Task: find which of 15 crystals that contain aluminium has an estimated Vickers hardness of 3.95 GPa, within 0.20 GPa. Estimated Vickers hardness is calculated one candidate at a time with PET-OMAD-S in UPET. The table lists the mean nearest-neighbour distance of every candidate, taken from earlier calculations.

```
candidate,structure,mean nearest-neighbour distance (Å)
AlIn5Sb4As2,P3m1,2.6943
AlB4Sb3As2,Imm2,2.1801
AlGaSbP,Cm,2.4325
AlGaIn4As6,Cm,2.5166
Al2InSbP2,P3m1,2.4678
AlIn2SbAs2,I-4m2,2.5972
Al7InAs3P5,Cm,2.3924
Al5Sb3As2,Imm2,2.5285
AlIn4P5,I-4m2,2.4951
AlGaPN,P3m1,2.0353
AlIn5As6,Cm,2.5605
AlGa2In2P5,R3m,2.4055
AlGa2In3P6,P31m,2.4084
Al2AsP,P2_13,2.3738
GaAlP2,P-4m2,2.3610
```

In earlier results for crystals that contain aluminium, the mean nearest-neighbour distance and the estimated Vickers hardness mostly move in opposite directions. A candidate with a larger mean nearest-neighbour distance is therefore expected to have a lower estimated Vickers hardness.

Starting with AlIn5Sb4As2, the calculated estimated Vickers hardness is 3.16 GPa.

AlIn2SbAs2 follows, chosen for its smaller mean nearest-neighbour distance of 2.5972 Å. Result: 3.50 GPa.

From a straight line through the last two points, the target lies at a mean nearest-neighbour distance of roughly 2.4687 Å. Al2InSbP2, with 2.4678 Å, comes closest and gives 4.08 GPa.

This is close enough to 3.95 GPa. The crystal sought has been found after three runs.